## Finding the pressure that gives Mg (hcp) a target entropy at 298 K

At which pressure does the entropy at 298 K of Mg (hcp) come to 31.1 J/(K·mol of atoms), within 0.1 J/(K·mol of atoms)? We answer this with PBEsol calculations in VASP 6.6.1. Runs are available at 0, 0.5, 1 and 2 GPa and at no other setting.

We start at 1 GPa and obtain 30.6 J/(K·mol of atoms). This is too low, and one run does not show which way to go, so we try 2 GPa next. It gives 29.9 J/(K·mol of atoms).

A straight line through the last two runs reaches the target at about 0.29 GPa. The nearest available setting, 0.5 GPa, gives 31.1 J/(K·mol of atoms). This is within the tolerance, so the search ends.